**Adjusting biaxial strain in the (0001) plane to reach a target band gap for KSrCO3F (P-6m2)**

The aim here is to find the biaxial strain in the (0001) plane for which KSrCO3F (P-6m2) has a band gap of 5.929 eV, to within 0.009 eV. Calculations were carried out with GPAW 26.7.0 at the HSE06@PBE level. All calculations used structures that had been relaxed beforehand with PBE. Runs are available at -2, -1, 0, +1 and +2 % and at no other settings.

The initial setting of +1 % results in 5.800 eV. The value is too low. A further run at 0 % was needed to determine the direction of the trend, and gives 5.848 eV. A linear estimate based on the last two points places the target near −1.7 %. We therefore ran at −2 %, the closest setting available, and obtained 5.925 eV. This meets the target within the tolerance, and the search is therefore complete.